The aim was to find, among 15 crystals of space group I4/mmm, one whose electronic permittivity is 3.22 to within 0.07. I used PBEsol in VASP and calculated one candidate at a time.

I start from the band gaps obtained in earlier calculations, which the table below gives for each candidate.

| candidate | band gap (eV) |
|---|---|
| Ta2O5 | 1.59 |
| Rb2SnBr4Cl2 | 1.34 |
| Ba2SiO4 | 2.93 |
| CsBrF | 2.58 |
| SrC2 | 1.41 |
| CsRbIBr | 3.50 |
| ZrPb2O4 | 1.81 |
| CaC2 | 1.05 |
| BaC2 | 1.36 |
| Li2MgTa2O7 | 2.11 |
| Mg2ZnO3 | 2.33 |
| MgC2 | 1.31 |
| SrCa2F6 | 6.95 |
| K4IBr2Cl | 3.81 |
| K6SeS2 | 2.23 |

For crystals of space group I4/mmm, earlier results indicate that a larger band gap mostly goes with a smaller value of electronic permittivity, and I chose the candidates with this in mind.

The first candidate is Mg2ZnO3, and its electronic permittivity comes out as 3.84. That is too high, so I turned next to a crystal with a larger band gap: CsRbIBr, whose band gap is 3.50 eV. It gives 3.27. This is the crystal sought, with a value that matches 3.22 within the tolerance.